HfMoN2 (P-6m2): finding the pressure that gives a chosen lattice parameter a

The task is to find the pressure that gives HfMoN2 (P-6m2) a lattice parameter a of 2.9072 Å, to within 0.0020 Å. The lattice parameter a is calculated with rev-vdW-DF2 in CP2K. Only the settings 0, 5, 10 and 15 GPa can be computed.

At 0 GPa, the calculation yields 2.9544 Å. The value so far is too high. It is known that pressure usually shortens the lattice parameters. The next setting is therefore 10 GPa, on the side this points to. It gives 2.9209 Å. A straight line through the last two runs reaches the target at about 14.1 GPa. The nearest available setting is 15 GPa, and it gives 2.9059 Å. This meets the target of 2.9072 Å within the tolerance. The search stops after three runs.